We want the density of states near the Fermi level of CoB (Cmcm) to come to 0.61 states/eV per atom, within 0.02 states/eV per atom, and ask which thickness of a film with (010) faces achieves this. The answer comes from PBEsol calculations in GPAW 26.7.0. The choice is restricted to 3.6, 7.1, 10.7 and 14.3 Å, since these are the only settings at which a run can be made.

Our first calculation is made at 14.3 Å. It gives 0.50 states/eV per atom. An extreme setting was used first, and it produced a value below what we want. The search can only go one way from there. The next run, with 7.1 Å, gives 0.60 states/eV per atom. This result lies within the tolerance, which completes the search.